Which of 11 selenium-doped crystals has a substitution energy of −1.577 eV, within 0.050 eV? We calculate the substitution energy with PET-MAD-S 1.6 in UPET 0.3.1, one candidate at a time. Earlier calculations give the distance to the site's neighbours of each candidate, as the following table lists.

```
candidate,crystal structure,defect,mean distance to neighbours (Å)
Nb2WCN2,P3m1,"Se-doped, cell of 24 atoms",2.41
HgP4,P2_1/c,"Se-doped, cell of 30 atoms",2.32
Al2SbAs,P-4m2,"Se-doped, cell of 32 atoms",2.61
GaIn2Sb2As,Pmn2_1,"Se-doped, cell of 24 atoms",2.75
NiS,NiAs type,"Se-doped, cell of 36 atoms",2.46
Mg3TeC,Pm-3m,"Se-doped, cell of 40 atoms",3.11
GaIn2Sb3,Imm2,"Se-doped, cell of 30 atoms",2.74
Hf5Te4,I4/m,"Se-doped, cell of 27 atoms",2.80
AlGaSbAs,R3m,"Se-doped, cell of 28 atoms",2.58
Y2AsBr3,P4/mmm,"Se-doped, cell of 24 atoms",2.96
GaAlAs2,Cm,"Se-doped, cell of 32 atoms",2.56
```

To choose among the candidates, the search uses what earlier results show for selenium-doped crystals, namely that a larger distance to the site's neighbours mostly comes with a lower substitution energy.

The first candidate, Se-doped Al2SbAs, gives −0.327 eV. This is too high, so the next candidate has a larger distance to the site's neighbours: Se-doped Hf5Te4, with 2.80 Å. It gives −0.644 eV. The result lies above the target. We therefore turn to Se-doped Y2AsBr3, whose distance to the site's neighbours of 2.96 Å is larger, and obtain −1.608 eV. With this result, the search has found the crystal it needs.